Here I determine the strain along [010] under uniaxial stress at which Si13Ge (Cm) reaches a uniaxial stress of -2.67 GPa, within 0.20 GPa, by calculation with PBEsol in GPAW. For the calculations, I am limited to -1.6, -0.8, +0.8 and +1.6 %.

The first run, at +0.8 %, gives 1.22 GPa. The result is too high. I know that more stretching needs more tensile stress, so the next setting is -0.8 %. It gives -1.27 GPa. A linear estimate from the last two runs puts the target at about -1.70 %. I use the nearest setting, -1.6 %, and obtain -2.57 GPa. This satisfies the tolerance, so no further run is needed.